Using rev-vdW-DF2 in Quantum ESPRESSO, runs on Ti2Te2C (I4/mmm) are made at several values of share of Te replaced by Se until the lattice parameter b comes to 5.8399 Å, within 0.0020 Å. Only the settings 0, 25, 50, 75 and 100 % were available for the calculations.

The first run, at 75 %, gave 5.8171 Å.

The value falls short of the target, and one run alone does not indicate the direction. A second run at 50 % gave 5.8389 Å.

This result falls within the accepted tolerance around the target of 5.8399 Å. No further setting was tested.